## Choosing the biaxial strain in the plane normal to [111] that gives BP (zinc blende) a target volume per atom

Problem: at which biaxial strain in the plane normal to [111] does the volume per atom of BP (zinc blende) reach 11.88 Å³, within 0.04 Å³? We answer this with PBE calculations in the unnamed code. Calculations are available only at the following settings: -2.5, 0, +0.83 and +2.08 %.

At +2.08 %, the first result is 12.21 Å³. So far the result is too high. We know that stretching a crystal usually gives it more volume. Following that, the next run uses 0 % and yields 11.76 Å³.

Fitting a straight line to the last two results puts the target at roughly +0.55 %. Running at +0.83 %, the nearest setting, gives 11.94 Å³. No setting meets the target of 11.88 Å³. Its value falls between the results for 0 % and +0.83 %, which are neighbours, but both miss it. Of the two, +0.83 % comes closest at 11.94 Å³, and linear interpolation places the target at about +0.55 %.